Adjusting biaxial strain in the (0001) plane to obtain a given strain normal to the plane for Nb2AsC (P6_3/mmc)

Aim: the biaxial strain in the (0001) plane that brings the strain normal to the plane of Nb2AsC (P6_3/mmc) to 0.69 %, within 0.10 %. Method: r2SCAN in VASP. I can run the calculations only at the following settings: -1.5, -0.75, +0.75 and +1.5 %.

At +0.75 %, the first calculation yields -0.60 %. So far the value is too low. It is known that a crystal that is stretched in a plane usually gets thinner across it. I therefore choose -0.75 % as the next setting and obtain 0.64 %. This is close enough to 0.69 %, so no further run is needed.